We calculate the electron affinity of 12 films with (100) faces that contain oxygen one by one with LDA in VASP 6.6.1 until one reaches 1.9 eV within 0.2 eV. Before these calculations, the crystal structures are relaxed with PBEsol. For each candidate, the band gap is already known from earlier calculations:

| candidate | crystal structure | film | band gap (eV) |
|---|---|---|---|
| HfSnO4(100) | Cmmm | 6.8 Å | 1.716 |
| Y2TeO2(100) | I4/mmm | 7.8 Å | 0.828 |
| AlGaO3(100) | C2/m | 11.7 Å | 3.079 |
| BaCaZr2O6(100) | Imm2 | 11.7 Å | 3.780 |
| IrWO4(100) | P-42_1m | 9.2 Å | 0.220 |
| SiGeO4(100) | P-42_1m | 6.5 Å | 2.922 |
| AlNO4(100) | P2_1 | 7.8 Å | 2.140 |
| MgGeO3(100) | Pnma | 10.3 Å | 2.065 |
| LaNbSi2O8(100) | I-4m2 | 10.3 Å | 2.470 |
| GaInO3(100) | C2/m | 12.7 Å | 1.777 |
| GeSnO4(100) | – | 10 Å, O at the surface | 0.615 |
| Al2O3(100) | C2/m | 11.5 Å | 4.374 |

For films with (100) faces that contain oxygen, earlier results link a larger band gap to a mostly smaller electron affinity, and the search relies on this link. Our first calculation, for SiGeO4(100), gives an electron affinity of 5.9 eV. To bring the result down, we take a crystal with a larger band gap, namely BaCaZr2O6(100) at 3.780 eV. Its result is 2.0 eV. This crystal meets the target of 1.9 eV, and the search stops.